Search over biaxial strain in the (010) plane for the volume per atom of BiPO4 (Cmcm)

Goal: find the biaxial strain in the (010) plane at which the volume per atom of BiPO4 (Cmcm) reaches 13.54 Å³, within 0.03 Å³. Calculations with PBEsol in VASP. We can compute at 0, +0.75, +1.5 and +2.25 %, and at no setting in between.

Starting at 0 %: 13.30 Å³. Current result: too low. Because stretching a crystal usually gives it more volume, +1.5 % is the setting to try next. The run gives 13.61 Å³. 0 % and +1.5 % bracket the target. Run at +0.75 % gives 13.45 Å³. No setting meets the target. +0.75 % and +1.5 % are neighbours, and 13.54 Å³ lies between their results, but neither result is within tolerance. The closest is +1.5 % at 13.61 Å³. A straight line between the two results reaches 13.54 Å³ at about +1.17 %.